The aim here is to find the biaxial strain in the (0001) plane that gives Ni6Cu2AuSn3 (P-3m1) a volume per atom of 13.30 Å³ within 0.03 Å³. All calculations were done with PBEsol in VASP. Only -1, 0, +1 and +2 % can be used as settings.

At +2 %, the first calculation yields 13.66 Å³.

I found the value to be too high. As stretching a crystal usually gives it more volume, the next setting to try was 0 %, and it gave 13.31 Å³.

The value is within the tolerance, so the search was complete after two runs.